# Target lattice parameter a for GeS (single layer) through adjustment of the share of Ge replaced by Sn

Using PBEsol in VASP, we look for the share of Ge replaced by Sn at which the lattice parameter a of GeS (single layer) equals 3.7481 Å to within 0.0080 Å. We can run the calculation at 0, 16.7, 66.7, 83.3 and 100 %, and at no other setting.

A first run at 66.7 % yields 3.9342 Å. The result lies above the target, but a single run says nothing about the direction. A second run at 16.7 % gives 3.7686 Å. We need to go further in the same direction, and 0 % gives 3.7294 Å. Settings 0 % and 16.7 % bracket the target of 3.7481 Å, but neither result lies within the tolerance, and there is no available setting between them. The best we can report is 0 %, which gave 3.7294 Å. Linear interpolation between the two places the target at about 8 %.